Goal: find which of 11 crystals that contain lead has a Young's modulus of 43 GPa, within 3 GPa. We calculate the Young's modulus one candidate at a time with MACE-MPA-0 in MACE 0.3.16.

Below is the formation energy per candidate, as found in earlier calculations.

```
candidate           structure  formation energy (eV/atom)
BaZn3Pb2O6                 C2                      −1.561
CdPb3Te2Se2                Cm                      −0.462
InPbO3       cubic perovskite                      −1.075
Li2Mg2Pb2O5             P-3m1                      −1.815
TaPbAsO6                 P312                      −2.041
Ag2PbTe3                   Cc                      −0.101
SrHf2PbS6                Amm2                      −1.409
ZrHfNbPb3O9              P3m1                      −2.479
SnPb4Se2S3             I4/mmm                      −0.519
CsPbBrCl2              P4/mmm                      −1.581
TaPb2BiO6                Pmna                      −1.815
```

For crystals that contain lead, past results show formation energy and Young's modulus mostly moving in opposite directions: a higher formation energy, a lower Young's modulus. That steers the search.

1. Starting with TaPbAsO6: 109 GPa.
2. Since the value exceeds the target, the next candidate is SnPb4Se2S3, whose formation energy is higher at −0.519 eV/atom. Its result is 58 GPa.
3. Too high, so we chose Ag2PbTe3, with a higher formation energy of −0.101 eV/atom. It gives 12 GPa.
4. From a straight line through the last two results, we'd want a formation energy near −0.383 eV/atom. CdPb3Te2Se2 comes nearest (−0.462 eV/atom) and gives 41 GPa.

So this crystal is the one the search was after. Done after four runs.